The target is a Young's modulus of 109.5 GPa, within 3.0 GPa, among 11 crystals of space group P6_3/mmc. Calculations with PBE+D3(BJ) in GPAW were done for one candidate at a time. For each of the candidates, the volume per atom is known from previous calculations. These values are given below.

| candidate | volume per atom (Å³) |
|---|---|
| InTe | 35.0 |
| RuSe2 | 19.5 |
| ZrSe2 | 24.3 |
| GaTe | 29.9 |
| WS2 | 17.4 |
| WSe2 | 19.8 |
| InSe | 29.2 |
| GaSe | 24.6 |
| InS | 26.1 |
| GaS | 21.8 |
| MoS2 | 17.3 |

In earlier results for crystals of space group P6_3/mmc, the volume per atom and the Young's modulus mostly move in opposite directions, with a larger volume per atom going with a lower Young's modulus, and this guided the choice.

For the first candidate, GaTe, the Young's modulus is 43.1 GPa. As this is too low, a crystal with a smaller volume per atom was needed, and RuSe2, at 19.5 Å³, gives 49.7 GPa. Since the result is too low, I moved to MoS2, whose volume per atom is smaller at 17.3 Å³, and this gives 110.2 GPa. Since this is within the tolerance, the search ended here with the crystal that was being looked for, having needed three runs.